To find the biaxial strain in its plane that brings the minimum direct gap of BiSbTe2Se (single layer) to 0.88 eV (tolerance 0.01 eV), we ran a series of PBEsol calculations in CP2K. Within this study, runs can be made at 0, +1, +2 and +4 % and at no other setting.

A first calculation at 0 % results in 1.02 eV. +1 % was tried next, because the first run, made at the end of the range of settings, gave a value that was too high and left candidates on one side only. It gave 0.99 eV. From a straight line through the two most recent points, the target lies at roughly +4.7 %. At +4 %, the closest setting available, we obtain 0.87 eV. The result agrees with the target of 0.88 eV within the tolerance, so the search stopped here.

All calculations from this search appear in the following table, in the order in which they were run.

| strain (%) | minimum direct gap (eV) |
|---|---|
| 0 | 1.02 |
| 1 | 0.99 |
| 4 | 0.87 |